For ZrAs (P6_3/mmc), the biaxial strain in the (0001) plane is varied until the calculated density equals 6.880 g/cm³ within 0.010 g/cm³. All runs use PBEsol in GPAW 26.7.0. Calculations are available only at the following settings: -1, 0, +1 and +2 %.

The first run, at 0 %, gives 6.955 g/cm³. With the result too high, the next setting is chosen on the side indicated by physics: stretching a crystal usually lowers its density. The run at +2 % returns 6.809 g/cm³.

Drawing a straight line through the two most recent results gives an estimate of about +1.0 %. At +1 %, the nearest setting available, the value is 6.882 g/cm³. This meets the tolerance, and the search is complete after three runs.